### Screening of crystals of space group R32 that contain oxygen for a chosen maximum atomic spin moment

The aim is a maximum atomic spin moment of 2.871 μB (within 0.100 μB) among 8 crystals of space group R32 that contain oxygen. PBE calculations in Quantum ESPRESSO treat one candidate at a time. Previously calculated values of the density of states near the Fermi level for all candidates are collected in the table that follows.

```
candidate	DOS within 0.2 eV of the Fermi level (states/eV per atom)
HfFe2PbO6	0.6
HfTi2PbO6	0.4
Ti2NbPbO6	0.5
BaHfTi2O6	0.4
SrHfTi2O6	0.4
ZrTi2PbO6	0.5
BaHfFe2O6	0.5
CrFeO3	0.8
```

Earlier results for crystals of space group R32 that contain oxygen indicate that those with a higher density of states near the Fermi level mostly have a larger maximum atomic spin moment, which is used to guide the search. The calculation for CrFeO3 comes first and returns 3.463 μB. Since the value is too high, HfFe2PbO6 is tried next, having a lower density of states near the Fermi level of 0.6 states/eV per atom. It yields 2.906 μB. Matching the target of 2.871 μB, this crystal is the one sought, found after two runs.